## Which of the films with (110) faces that contain oxygen has the ionisation energy we want?

The question is which of 13 films with (110) faces that contain oxygen has an ionisation energy of 4.716 eV, to within 0.100 eV. To answer it, we calculate the ionisation energy candidate by candidate, using PBE in the unnamed plane-wave code. From earlier calculations we already know the band gap of each candidate. Here they are:

| candidate | crystal structure | film | band gap (eV) |
|---|---|---|---|
| V2Cd2O7(110) | C2/m | 5.5 Å | 2.546 |
| Ba2ZnMoO6(110) | Fm-3m | 11.6 Å | 1.966 |
| Na5La3Dy2O10(110) | – | 8 Å, Dy at the surface | 0.415 |
| ZnO(110) | zinc blende | 8.2 Å | 1.244 |
| InHO2(110) | Pmn2_1 | 13.6 Å | 1.385 |
| HfVO4(110) | I4_1md | 4.7 Å | 0.204 |
| Y2Si2O7(110) | C2/m | 16.3 Å | 4.252 |
| MgZnCd2S2O2(110) | Amm2 | 3.5 Å | 2.320 |
| Ba2YNbO6(110) | Fm-3m | 12.0 Å | 2.530 |
| MgO(110) | rock salt | 10.4 Å | 2.049 |
| SiO2(110) | rutile | 12.0 Å | 3.932 |
| LuVO4(110) | I4_1/amd | 7.5 Å | 2.607 |
| TiO2(110) | C2/m | 3.6 Å | 3.201 |

Earlier results for films with (110) faces that contain oxygen show that those with a larger band gap mostly have a higher ionisation energy. We use this to guide our choice.

Our first candidate, Ba2ZnMoO6(110), gives 5.449 eV. That is too high, so next we try a crystal with a smaller band gap: InHO2(110), whose band gap is 1.385 eV. It gives 6.556 eV. The value for InHO2(110) went the wrong way, even though its band gap suggested otherwise. So the band gap is not all that counts, and we continue. We are above the target, which points to a smaller band gap. The next candidate is HfVO4(110), with a band gap of 0.204 eV, and it gives 4.813 eV. This crystal matches the target of 4.716 eV, so we are done after three runs.